Problem: find the biaxial strain in the (10-10) plane for which the density of Cr2O3 (R-3c) equals 5.02 g/cm³ within a tolerance of 0.01 g/cm³. Calculations use rigid-ion Morse in LAMMPS 22 Jul 2025. Consider only -2, -1, 0, +1 and +2 %, since runs at any other setting are not possible here.

At -2 %, the calculation yields 5.26 g/cm³.

With the value too high, the next setting is chosen on the side indicated by the fact that stretching a crystal usually lowers its density. This is -1 %, and the result is 5.20 g/cm³.

Drawing a straight line through the last two results puts the target near +2.0 %. The closest setting available is +2 %. It gives 5.02 g/cm³.

Since this agrees with the target 5.02 g/cm³ within the tolerance, the search stops here.